# Identification of a crystal with a specified substitution energy among point defects in crystals that contain gallium

Among 9 point defects in crystals that contain gallium, a crystal with a substitution energy of 6.9 eV ± 0.2 eV is sought. Candidates are calculated one after another using the unnamed code at the PBEsol level.

The table below lists the change in volume per atom of the candidates, as determined in earlier calculations.

```
candidate  crystal structure                      defect  change in volume (%)
Y2ScGaN4                 R3m  Pb-doped, cell of 32 atoms                  2.29
Al2Ga3As5                R3m   P-doped, cell of 40 atoms                 −0.57
AlGa7N8                   Cm  Si-doped, cell of 48 atoms                  3.14
MgGa2SiN4              I-42m  Cd-doped, cell of 40 atoms                  1.83
YScGaN3                 P3m1  Pb-doped, cell of 24 atoms                  3.23
La2GaIn               P4/mmm  Cu-doped, cell of 32 atoms                 −0.52
ThGaIr                 P-62m  Ag-doped, cell of 27 atoms                  1.07
GaCuSe2                I-42d  Be-doped, cell of 40 atoms                 −1.65
GaAs                wurtzite  Sb-doped, cell of 48 atoms                  1.02
```

Among point defects in crystals that contain gallium, a larger change in volume per atom has mostly been found together with a higher substitution energy in earlier results, and the search is guided accordingly. Starting with Sb-doped GaAs, a value of 0.6 eV was obtained. To bring the value up, the next pick had a larger change in volume per atom. It was Pb-doped YScGaN3, whose change in volume per atom was 3.23 %, and the result was 6.9 eV. This is within the tolerance of the target, so this crystal is the one sought, and the search was ended after two runs.